Matching a required change in volume per atom within cadmium-doped crystals

This section searches 15 cadmium-doped crystals for a change in volume per atom of 3.53 %, with a tolerance of 0.20 %. Each candidate is calculated in turn with PBE using VASP.

Earlier calculations give the distance to the site's neighbours of each candidate, listed in the following table.

```
candidate   crystal structure                      defect  mean distance to neighbours (Å)
AlInSbAs                 Pmm2  Cd-doped, cell of 32 atoms                            2.747
CaLiIrH6                F-43m  Cd-doped, cell of 36 atoms                            2.623
AlCuSn2O6                  R3  Cd-doped, cell of 40 atoms                            2.277
Li2NbSbO6                  R3  Cd-doped, cell of 40 atoms                            2.347
La3Sn              Cu3Au type  Cd-doped, cell of 32 atoms                            3.609
Li2ZrTeO6                  R3  Cd-doped, cell of 40 atoms                            2.173
AlGa                     Aem2  Cd-doped, cell of 32 atoms                            2.822
Zn6SeS5                  P3m1  Cd-doped, cell of 36 atoms                            2.534
V3Ga                    Pm-3n  Cd-doped, cell of 32 atoms                            2.780
InNi3Bi                 P-6m2  Cd-doped, cell of 30 atoms                            2.796
Sc3InN4                  Pmmm  Cd-doped, cell of 32 atoms                            2.377
Ba2AgSb               Heusler  Cd-doped, cell of 32 atoms                            3.702
GaInSb2                   R3m  Cd-doped, cell of 28 atoms                            2.805
AlGaIn4Sb6                 Pm  Cd-doped, cell of 24 atoms                            2.824
ScInCu2               Heusler  Cd-doped, cell of 32 atoms                            2.775
```

For cadmium-doped crystals, earlier results indicate that the distance to the site's neighbours and the change in volume per atom mostly move in opposite directions: a larger distance to the site's neighbours tends to accompany a smaller value of change in volume per atom. The choice of candidates follows this. Starting with Cd-doped GaInSb2, the change in volume per atom is found to be -0.54 %. This result is too low, so the next candidate has a smaller distance to the site's neighbours: Cd-doped Li2ZrTeO6, with 2.173 Å. It gives 3.86 %. A straight line through the previous two results reaches the target at a distance to the site's neighbours of about 2.220 Å. Calculating Cd-doped AlCuSn2O6, the closest remaining candidate at 2.277 Å, gives 3.42 %. This crystal matches the target 3.53 %, so the search stops here after three runs.